**Tuning the distance to the site's neighbours of Hf3CN2 (P-3m1) by share of N replaced by B**

At which share of N replaced by B does the distance to the site's neighbours of Hf3CN2 (P-3m1) come to 2.343 Å, within 0.004 Å? Calculations with PBEsol in VASP 6.6.1 are used to answer this. Only the following settings can be computed: 0, 5.56, 12.5 and 25 %.

The first run, at 12.5 %, gives 2.288 Å.

This is below the target, and one run does not show which direction raises it, so a second run is made at 25 %. It gives 2.343 Å.

The value falls inside the tolerance, which ends the search.